The task is to find, among 15 crystals that contain tantalum, one with an entropy at 298 K of 14.8 J/(K·mol of atoms), to within 0.6 J/(K·mol of atoms). Each candidate is calculated separately with PBEsol in VASP 6.6.1. Before the search begins, the mean atomic mass is already available for every candidate, as shown below.

| candidate | mean atomic mass (u) |
|---|---|
| ZrTa3C4 (Pm-3m) | 85.26 |
| TaSi2 (P6_222) | 79.04 |
| ZrTa2C3 (Immm) | 81.53 |
| Zr3TaC4 (Pm-3m) | 62.83 |
| TaAl3 (I4/mmm) | 65.47 |
| TaPdSi (Pnma) | 105.15 |
| HfTa3C4 (P4/mmm) | 96.17 |
| TaAu (P4/mmm) | 188.96 |
| TaNi3 (I4/mmm) | 89.26 |
| TaSiBi (P4/nmm) | 139.34 |
| Ta2NbB6 (R-3m) | 57.74 |
| TaO (Pm-3m) | 98.47 |
| Ta3NbRu4Sb4 (P-43m) | 127.26 |
| HfTaN2 (P-3m1) | 96.86 |
| TaN (I4_1md) | 97.48 |

To choose among the candidates, we use what earlier results for crystals that contain tantalum show: a higher mean atomic mass mostly comes with a higher entropy at 298 K.

The first candidate is Zr3TaC4, with an entropy at 298 K of 17.7 J/(K·mol of atoms). Because this is too high, we try Ta2NbB6, which has a lower mean atomic mass (57.74 u), and obtain 14.9 J/(K·mol of atoms). The search ends with this crystal, after two runs.